### Search over strain along [001] under uniaxial stress for a target volume per atom in Mg2GaAgTe4 (I-42m)

Using PBEsol in the unnamed code, the strain along [001] under uniaxial stress is varied until the volume per atom of Mg2GaAgTe4 (I-42m) lies within 0.020 Å³ of 31.860 Å³. Only the settings 0, +1.5, +3 and +4.5 % were available for the runs.

At 0 %, the first run yields 31.569 Å³. With the value too low, the choice of the next setting follows from the fact that stretching a crystal usually gives it more volume. It is +1.5 %, with a result of 31.668 Å³. According to a straight line through the two latest runs, the target should be met near +4.4 %. The nearest setting, +4.5 %, gives 31.872 Å³. Here the target of 31.860 Å³ is met within the tolerance, after three runs in total.